The aim is to find the biaxial strain in the (0001) plane that brings the minimum direct gap of K2SnBiAsS6 (P3) to 1.31 eV, within 0.01 eV. We answer this with PBE+SOC in SIESTA 5.4.2. The crystal structures come from a prior relaxation with r2SCAN. The available settings are limited to 0, +1, +2 and +3 %.

At 0 %, the first calculation yields 1.44 eV. Since the first run starts from the edge of the range and gives too high a value, the search can only move one way. The run with +1 % follows and gives 1.38 eV. The last two runs define a straight line that meets the target at about +2.2 %. We therefore calculate at +2 %, the nearest option, which gives 1.31 eV. This lies within the tolerance of the target, and the search ends here.